The aim of this series of runs is to find the strain along [111] under uniaxial stress at which the uniaxial stress of ZnSe (zinc blende) reaches 1.9 GPa, within 0.2 GPa. Each run is an r2SCAN calculation in VASP. The settings available for runs are -2, -1, +1 and +2 %, and each run uses exactly one of them.

At -1 %, the starting point, the calculation yields -0.9 GPa. The result up to here was too low. Given that more stretching needs more tensile stress, the appropriate next setting was +1 %, and it gave 1.0 GPa. According to a linear estimate based on the last two runs, the target is reached at about +1.9 %. The nearest available setting is +2 %, where the result is 2.0 GPa. With this the search was complete, since the result is within the tolerance.